At which biaxial strain in the (100) plane does the volume per atom of Ti3MoN2 (Imm2) come to 11.771 Å³, within 0.020 Å³? To answer this, PBEsol calculations are run in VASP at several settings. Calculations are possible at -3, -2, -1 and 0 %. Settings in between these values are not covered.

At 0 %, the first calculation gives 12.189 Å³. A result that is too high can be corrected with a known relation, namely that stretching a crystal usually gives it more volume. Following it, the search continues at -2 %, which gives 11.902 Å³. A straight line through the last two runs reaches the target at about -2.9 %. The nearest available setting is -3 %, which gives 11.768 Å³. This value matches 11.771 Å³ within the tolerance, which ends the search.